Searching single layers for a target effective hole mass

Target: an effective hole mass of 0.32 mₑ, within 0.07 mₑ. Candidates: 13 single layers. Method: r2SCAN in VASP, one crystal per run. Structural relaxation was done separately, with PBE, ahead of the calculations reported here. Earlier calculations give the following values of band gap for the candidates:

| candidate | band gap (eV) |
|---|---|
| La2MnTe2Se2 | 1.547 |
| ZrTiSnS6 | 0.820 |
| CrCl3 | 2.653 |
| Sb2Te3 | 0.903 |
| ZrTiPtS6 | 1.175 |
| GeTe | 0.866 |
| GePbO2 | 2.721 |
| BiSbSe3 | 0.911 |
| MnSb2Te2Se2 | 0.765 |
| Sb2Se3 | 0.969 |
| SrGeO2 | 2.796 |
| PbSe | 1.624 |
| ZrHfTiS6 | 1.063 |

Among single layers, a larger band gap has mostly gone with a larger effective hole mass in earlier results, and this guides which candidate to try next. Starting with CrCl3, we obtain 3.24 mₑ. To bring the value down toward the target, we try a smaller band gap. MnSb2Te2Se2, at 0.765 eV, gives 0.36 mₑ. This crystal falls within the tolerance of the target, so the search ends with it.